Screening crystals of space group P-3m1 for a target mean nearest-neighbour distance

We search 9 crystals of space group P-3m1 for one with a mean nearest-neighbour distance of 2.690 Å within 0.020 Å, calculating mean nearest-neighbour distance with PET-OMat-S in UPET 0.3.1 for one candidate at a time. For guidance, the already known mean atomic mass of the candidates is tabulated below.

| candidate | mean atomic mass (u) |
|---|---|
| Ce2TiO6 | 47.12 |
| HfTiNbN3 | 60.21 |
| LiAgB2C2 | 26.74 |
| RuW2 | 156.25 |
| Nb8CN7 | 53.33 |
| Cs2CrAgCl6 | 63.84 |
| PdPt2 | 165.53 |
| HfRuN2 | 76.89 |
| Zr4Sn2CN | 78.54 |

For crystals of space group P-3m1, a larger mean nearest-neighbour distance is mostly found together with a higher mean atomic mass, according to earlier results. Candidates are chosen accordingly.

1. For Ce2TiO6, the first candidate, the calculated mean nearest-neighbour distance is 2.181 Å.
2. The value falls short of the target. RuW2, whose mean atomic mass is higher at 156.25 u, is calculated next. It gives 2.700 Å.

This crystal meets the criterion. The search ends after two runs.